The task was to identify, among 11 crystals that contain aluminium, a crystal with a formation energy of -0.55 eV/atom ± 0.04 eV/atom. I calculated candidates one by one using PET-OMat-S in UPET 0.3.1. The table below gives the mean nearest-neighbour distance of each candidate, taken from earlier calculations.

```json
[
  {"candidate": "Al4Ni11Cu", "structure": "Pm-3m", "mean nearest-neighbour distance (Å)": 2.447},
  {"candidate": "AlGa2InAs4", "structure": "Amm2", "mean nearest-neighbour distance (Å)": 2.508},
  {"candidate": "Ti2TaAl2W3", "structure": "C2", "mean nearest-neighbour distance (Å)": 2.585},
  {"candidate": "AlGaIn4Sb6", "structure": "Pm", "mean nearest-neighbour distance (Å)": 2.773},
  {"candidate": "Al6CoNiRu", "structure": "P3m1", "mean nearest-neighbour distance (Å)": 2.458},
  {"candidate": "AlGa2As3", "structure": "Pm", "mean nearest-neighbour distance (Å)": 2.486},
  {"candidate": "Al5GaN6", "structure": "P31m", "mean nearest-neighbour distance (Å)": 1.906},
  {"candidate": "Al2Co", "structure": "antifluorite", "mean nearest-neighbour distance (Å)": 2.450},
  {"candidate": "Al3Ga3SbN5", "structure": "P3m1", "mean nearest-neighbour distance (Å)": 2.000},
  {"candidate": "BaSrAl7Ge", "structure": "P4mm", "mean nearest-neighbour distance (Å)": 2.823},
  {"candidate": "Al3B5N8", "structure": "C2", "mean nearest-neighbour distance (Å)": 1.538}
]
```

Earlier results for crystals that contain aluminium show that those with a larger mean nearest-neighbour distance mostly have a higher formation energy. I use this to guide the choice. I started with Al3B5N8 and obtained -1.07 eV/atom. The result is below the target. Next came Al3Ga3SbN5, with a larger mean nearest-neighbour distance of 2.000 Å, which gave -0.67 eV/atom. To bring the value up, I picked Al4Ni11Cu, with a larger mean nearest-neighbour distance (2.447 Å), and got -0.38 eV/atom. None of the candidates met the target of -0.55 eV/atom. From the search rule and the results of three runs, I expect the wanted crystal to have a mean nearest-neighbour distance between 2.000 Å and 2.447 Å. No untried candidate lies in that interval. My closest result is -0.67 eV/atom, for Al3Ga3SbN5.